At which strain along [1-100] under uniaxial stress does the uniaxial stress of SiC (P-6m2) reach 4.548 GPa, within 0.900 GPa? This was determined by rev-vdW-DF2 calculations in VASP. Only the following settings can be computed: -2, -1, +1 and +2 %.

The first run, at -2 %, gives -9.276 GPa. The result up to this point is too low. Given that more stretching needs more tensile stress, the setting -1 % is taken next, and it gives -4.644 GPa.

A linear estimate from the last two results places the target near +1.0 %, so the next run is made at +1 %, yielding 4.625 GPa. As this lies within the tolerance around the target value, 4.548 GPa, the search stops here after three runs.